Pressure as a route to a target band gap in GaAs (wurtzite)

At which pressure does the band gap of GaAs (wurtzite) reach 0.620 eV, within 0.030 eV? Calculations with PBE in the unnamed plane-wave code answer this. Runs could be performed at 0, 1.5, 3, 4.5 and 6 GPa and at no other settings.

To begin with, a run at 6 GPa gives 0.770 eV. With the first run placed at the extreme end of the range and its result too high, the search could only move in one direction. 4.5 GPa was therefore tried next, giving 0.637 eV. The result falls within the tolerance, which concluded the search.